### Selection of a crystal by density from crystals that contain hafnium

The target was a density of 16.800 g/cm³, within 0.200 g/cm³, among 12 crystals that contain hafnium. Each candidate was calculated separately with optB86b-vdW in VASP.

Each candidate was listed with its mean atomic mass, which was known beforehand.

| candidate | structure | mean atomic mass (u) |
|---|---|---|
| Hf2Ti3CN4 | I4mm | 56.9 |
| Hf2SiGeO8 | Cmm2 | 48.8 |
| HfTi3O8 | Cmmm | 37.5 |
| ZrHf2C3 | I4/mmm | 80.7 |
| Hf2Sn2PI | P4mm | 125.4 |
| HfW2 | cubic Laves | 182.1 |
| Hf2Cu | I4/mmm | 140.2 |
| HfZn | CsCl type | 121.9 |
| ZrHfSi2 | P2_1/m | 81.5 |
| HfMoGe | I4mm | 115.7 |
| ZrHfN2 | P-6m2 | 74.4 |
| Hf3SnO8 | I-42m | 65.2 |

The choice of candidates followed earlier results for crystals that contain hafnium, in which a higher mean atomic mass mostly came with a higher density.

First, ZrHf2C3 was calculated, giving 10.646 g/cm³. The result fell short of the target, and HfW2, whose mean atomic mass was 182.1 u, was chosen for its higher mean atomic mass. It gave 16.775 g/cm³. This crystal met the tolerance, and the search stopped after two runs.